To identify which of 12 crystals that contain calcium reaches a minimum direct gap of 5.00 eV, within 0.20 eV, the candidates are calculated in turn with HSE06@PBE in GPAW 26.7.0. Prior to these calculations, the structures had been relaxed with PBEsol.

The mean atomic mass of each candidate is already known and is listed below.

```
candidate	mean atomic mass (u)
CaZn2Cd3S6 (P3m1)	58.4
CaCl2 (Pnnm)	37.0
Ca3HgO4 (P4/mmm)	48.1
BaCaHf2O6 (Pm)	63.0
CaTe (zinc blende)	83.8
CaHgAsI (Pmm2)	110.6
KCaF3 (cubic perovskite)	27.2
CaMg2P2 (P-3m1)	30.1
CaH2 (Pnma)	14.0
CaHfAl2O6 (R32)	36.9
Ca2Ta2O7 (Fd-3m)	50.4
CaIn2Se4 (I-4)	83.7
```

Among crystals that contain calcium, a smaller minimum direct gap is mostly seen where the mean atomic mass is higher, according to earlier results. This guides the selection. Ca3HgO4 is calculated first and yields 2.34 eV. As the value is too low, CaH2 is calculated next, its mean atomic mass being lower at 14.0 u. The result is 5.01 eV. This crystal is therefore the one sought, and the search is ended.